We look for the biaxial strain in the (11-20) plane at which InCuO2 (R-3m) has a volume per atom of 13.902 Å³. A difference of 0.020 Å³ is allowed. The runs use PBEsol in VASP. The choice is limited to -1.6, -0.8, 0, +0.8 and +1.6 %. A run at a setting in between is not possible.

At 0 %, the first run gives 13.687 Å³. From physics we know that stretching a crystal usually gives it more volume. The current value is too low, so we move to +1.6 %. The result is 13.907 Å³. That is within the tolerance, so the search stops here.